**The biaxial strain in the (11-20) plane at which HfTi2N3 (P-3m1) reaches a given volume per atom**

The runs below search for the biaxial strain in the (11-20) plane that gives HfTi2N3 (P-3m1) a volume per atom of 10.322 Å³, allowing 0.020 Å³ either way. They were done with MACE-MPA-0 in MACE. Calculations exist at -1.6, -0.8, 0, +0.8 and +1.6 %. Settings in between were not run.

The first run, at −1.6 %, gives 10.110 Å³.

At this point the value is too low. The search continues on the side given by the fact that stretching a crystal usually gives it more volume, which leads to 0 % and a result of 10.324 Å³.

That lies close enough to the target of 10.322 Å³, so no further runs are needed.